## Lattice parameter a of Mn3Co2Ni7 (Pmmm) as a function of pressure

The pressure is sought at which Mn3Co2Ni7 (Pmmm) has a lattice parameter a of 3.497 Å, with a tolerance of 0.004 Å. Calculations with MEAM in LAMMPS decide the question. Only the settings 0, 4, 8 and 12 GPa can be computed.

At 0 GPa the calculation yields 3.544 Å. Present result: too high. Relevant relation: pressure usually shortens the lattice parameters. Next setting: 8 GPa. Result at 8 GPa: 3.494 Å. The deviation from 3.497 Å is within the tolerance. The search is complete after two runs. An interpolation between the runs puts the setting that gives exactly 3.497 Å near 7.52 GPa.